### Determination of the biaxial strain in the (001) plane that gives Al8CoNi7 (Pmmm) the required mean nearest-neighbour distance

Calculations with MACE-MPA-0 in MACE are carried out at several settings of biaxial strain in the (001) plane in order to determine where the mean nearest-neighbour distance of Al8CoNi7 (Pmmm) reaches 2.4877 Å, within 0.0005 Å. Calculations are available only at the following settings: -1, -0.5, 0, +0.5 and +1 %.

The search begins at 0 %, where the result is 2.4891 Å. With the value too high, the relation that stretching a crystal usually moves its atoms apart determines the side on which to continue. The run at −1 % returns 2.4849 Å. On a linear estimate from the last two runs, the target lies near −0.33 %. The closest setting available is −0.5 %, and the result there is 2.4868 Å. No available setting reproduces 2.4877 Å within the tolerance. The neighbouring settings −0.5 % and 0 % bracket the target, and the better of them, −0.5 %, gives 2.4868 Å. A straight line through both results reaches the target at approximately −0.30 %.